This section searches 12 crystals of space group P4/mmm for a crystal with a Drude plasma energy of 4.88 eV, to within 0.10 eV. Each candidate in turn is calculated in the unnamed code with r2SCAN+rVV10.

Values of the volume per atom, known from earlier calculations, are available for all candidates and are gathered below.

| candidate | volume per atom (Å³) |
|---|---|
| AlCuPt2 | 13.6 |
| AlRh2Mo | 13.7 |
| Al3Cu2Ag | 14.1 |
| Al3Co2Ag | 12.8 |
| AlCuPd2 | 13.4 |
| AlRh2W | 13.8 |
| Al3Ni2Ag | 13.1 |
| CoW | 12.7 |
| AlNi2Cu | 11.1 |
| IrW | 14.8 |
| AlCuRh2 | 12.8 |
| NbAlRh2 | 14.3 |

Earlier results for crystals of space group P4/mmm show that those with a larger volume per atom mostly have a higher Drude plasma energy. This trend guides the choice of candidates.

The first candidate is AlRh2Mo, whose Drude plasma energy comes out at 5.29 eV. With the last value too high, AlCuPd2 is taken next, as its volume per atom (13.4 Å³) is smaller. The calculation yields 4.95 eV. With this result inside the tolerance, the search among the crystals stops here.